A search among crystals that contain gallium for a crystal with a given minimum direct gap

The question is which of 14 crystals that contain gallium has a minimum direct gap of 1.1 eV, within 0.1 eV. We calculate the minimum direct gap for one candidate at a time, with LDA in CP2K.

For each candidate, the volume per atom is known from previous calculations, as listed here.

| candidate | structure | volume per atom (Å³) |
|---|---|---|
| GaInN2 | R3m | 13.22 |
| GaInAsP | Pm | 23.48 |
| Al2GaN3 | I-4m2 | 10.51 |
| Al2Ga4As3P3 | P-4m2 | 20.99 |
| GaCuS2 | P6_3/mmc | 18.58 |
| AlGa5P6 | Pm | 19.76 |
| MgGaInSnN4 | Pm | 13.35 |
| GaB2P3 | Imm2 | 13.72 |
| GaInBP3 | Imm2 | 18.13 |
| Sc2AlGaO6 | R3 | 9.92 |
| ScGaN2 | R-3m | 10.07 |
| GaInS2 | P-6m2 | 22.84 |
| AlGaCu2O4 | P2/m | 10.18 |
| Ga4TeSeS2 | P3m1 | 23.52 |

The choice is guided by earlier results for crystals that contain gallium. In those, crystals with a larger volume per atom mostly show a smaller minimum direct gap. The first calculation, for GaInN2, gives 0.3 eV. Since we are below the target, we move to a smaller volume per atom. Sc2AlGaO6, at 9.92 Å³, gives 4.9 eV. The value exceeds the target. A candidate with a larger volume per atom is Al2GaN3 (10.51 Å³), and its result is 3.5 eV. The search ends here without a match. The results so far and the rule that guided the search indicate that the wanted crystal should have a volume per atom between 10.51 Å³ and 13.22 Å³, but none of the untried candidates falls in that range. The closest result came from GaInN2, with 0.3 eV. In all, three runs were made.